I want the biaxial strain in the (0001) plane at which SiO2 (P3_221) has a minimum direct gap of 6.02 eV, to within 0.01 eV. To find it, I run PBEsol calculations in VASP 6.6.1. I can only carry out calculations at -1, 0, +1 and +2 % and at no other setting.

The first run, at 0 %, gives 5.99 eV.

Too low. I need a second run to see which way to move, and at +2 % I obtain 5.92 eV.

From the last two points, a straight line gives roughly -0.9 %. The closest setting I can use is -1 %, and it gives 6.02 eV.

With this I have met the target of 6.02 eV after three runs.

I collect all of these runs in the following table, in the order in which I made them.

```
strain (%)  minimum direct gap (eV)
0                              5.99
2                              5.92
-1                             6.02
```